# Setting the biaxial strain in the (001) plane to reach a chosen band gap in AlGa5P6 (Cm)

We want to find the biaxial strain in the (001) plane at which the band gap of AlGa5P6 (Cm) reaches 1.56 eV, within 0.03 eV. We answer this with calculations using HSE06@PBE in GPAW 26.7.0. The relaxation of the structures was done beforehand, with PBEsol. The runs are limited to 0, +1.5, +3 and +4.5 %.

The first run is at 0 %. It gives 2.23 eV. The search started at one end of the range, and the result was too high. That leaves only the settings on one side. I chose +3 % for the next run. The result was 1.77 eV. From the last two runs, a straight line puts the target near +4.4 %. We use +4.5 %, which is nearest. This gives 1.56 eV. This is within the tolerance, and the search is finished.